Using MACE-MPA-0 in MACE, we calculated the elastic constant C12 for one candidate at a time in order to find which of 14 crystals of three elements reaches 44.41 GPa within 4.00 GPa. The volume per atom of each candidate, as obtained in earlier calculations, appears in the table below.

```
candidate              volume per atom (Å³)
Ce2TiO6 (P-3m1)                        12.2
Si14GePb (P-42m)                       21.7
SnSb2O6 (P-31m)                        14.9
LaTlS2 (R-3m)                          29.9
MnCoNi2 (R3m)                          11.7
HgPbTe2 (R-3m)                         32.0
HfCoBi (half-Heusler)                  19.9
NaPt2S3 (R-3m)                         21.0
Al4Sb3P (P-43m)                        27.2
NbSi4C5 (R3m)                          11.4
FeCo2Ni (P3m1)                         11.3
HfVMn2 (Heusler)                       13.7
Ni2RuSi (Heusler)                      11.9
V6PdSi (Pm-3)                          13.2
```

In previous work on crystals of three elements, crystals with a larger volume per atom were found for the most part to have a lower elastic constant C12. This observation informed the order in which candidates were examined. The first candidate, SnSb2O6, gave an elastic constant C12 of 101.96 GPa. The result lies above the target. The next candidate, Si14GePb, has a larger volume per atom (21.7 Å³) and gave 58.40 GPa. With the result above the target, the search moved to Al4Sb3P, whose volume per atom is larger at 27.2 Å³, and obtained 45.06 GPa. As the value lies within the tolerance, this is the crystal sought, found after three runs.